**Searching among crystals of space group P3m1 for a given band gap**

Using PBE in CP2K, we calculate the band gap of 13 crystals of space group P3m1 one at a time until one reaches 1.676 eV, within 0.100 eV.

The following table gives the formation energy of every candidate, as found in earlier calculations.

| candidate | formation energy (eV/atom) |
|---|---|
| LuScAl2O6 | −3.04 |
| YAlN2 | −1.24 |
| BaGaGeH | −0.51 |
| ScGaBN3 | −0.64 |
| Ti5TaC4 | −0.71 |
| La2YScO6 | −3.31 |
| MgZn2HgO4 | −1.36 |
| Cd7HgSe8 | −0.61 |
| TaSi3Ge2C2 | 0.18 |
| ScAl2InN4 | −0.98 |
| CoNiSeS | −0.19 |
| ZnHgS2 | −0.48 |
| SiGe2Pb | 0.26 |

For crystals of space group P3m1, earlier results indicate that the formation energy and the band gap mostly move in opposite directions, with a higher formation energy going with a smaller band gap. We let this guide the search.

For the first candidate, Cd7HgSe8, the calculation gives 0.172 eV.

Since the result is below the target, we turn to a crystal with a lower formation energy, namely YAlN2 (−1.24 eV/atom). It gives 1.721 eV.

The search is thus finished after two runs, since this crystal is the one we set out to find.